Tuning the volume per atom of Se (P3_121) by varying the biaxial strain in the (0001) plane

The task is to find the biaxial strain in the (0001) plane at which Se (P3_121) has a volume per atom of 24.19 Å³, within 0.04 Å³. The calculations are carried out with PBE+D3(BJ) in VASP. The runs are restricted to -2.4, -1.6, -0.8 and 0 %, and no other settings can be used.

We start at 0 %, which gives 24.45 Å³.
The current value is too high, and stretching a crystal usually gives it more volume. This points towards -1.6 %, where the result is 23.89 Å³.
From a straight line through the two most recent points, the target lies near -0.74 %. At -0.8 %, the nearest available setting, the result is 24.17 Å³.
This result is close enough to the target, so no further runs are needed.